# Search among crystals of four elements for a crystal with the wanted maximum zone-centre phonon frequency without LO shift

Candidates come from a set of 10 crystals of four elements, and PBEsol calculations in VASP 6.6.1 give the maximum zone-centre phonon frequency without LO shift of each in turn until one reaches 177 cm⁻¹, within 20 cm⁻¹. The table below lists the known mean atomic mass for every candidate.

| candidate | mean atomic mass (u) |
|---|---|
| NaInCd2Se4 (I-42m) | 85 |
| NaLaHf2O6 (I-42m) | 61 |
| Cs2AgAsBr6 (Fm-3m) | 93 |
| LiGaSiO4 (C2/m) | 24 |
| Rb2CdPbCl6 (P4/mmm) | 70 |
| Hf2NbC2N (I4mm) | 81 |
| ZnCdGe2O6 (R3) | 42 |
| Al3Ga2AsP4 (Cm) | 42 |
| LaMgNO (P4/mmm) | 48 |
| Ca6SiSnO2 (P4/mmm) | 42 |

The choice follows a trend in earlier results for crystals of four elements: where the mean atomic mass is higher, the maximum zone-centre phonon frequency without LO shift is mostly lower. For the first candidate, LaMgNO, the calculation yields a maximum zone-centre phonon frequency without LO shift of 483 cm⁻¹. This is too high, so the next candidate has a higher mean atomic mass: Rb2CdPbCl6, at 70 u. It gives 266 cm⁻¹. A linear estimate from the last two results points to a mean atomic mass near 79 u. The closest remaining candidate is Hf2NbC2N, at 81 u, and it yields 624 cm⁻¹. With Hf2NbC2N, the result moves the wrong way despite the rule of thumb. Other factors besides the mean atomic mass matter, and the search goes on. Since the value is too high, the next choice is Cs2AgAsBr6, with a higher mean atomic mass of 93 u. The calculation returns 172 cm⁻¹. The search therefore ends with this crystal as the one sought.